### Locating the share of Ag replaced by Pt at which Ag (fcc) reaches the wanted volume per atom

At which share of Ag replaced by Pt does the volume per atom of Ag (fcc) come to 17.7 Å³, within 0.1 Å³? We answer this with rev-vdW-DF2 runs in CP2K. The setup allows runs at 0, 25, 50, 75 and 100 % and at no other settings.

We begin with 75 %, which yields 15.8 Å³. Below target, direction unknown. Second run at 25 %: 17.0 Å³. The value moves toward the target but does not reach it, so we go further to 0 %: 17.7 Å³. The result falls within the tolerance, and the search ends.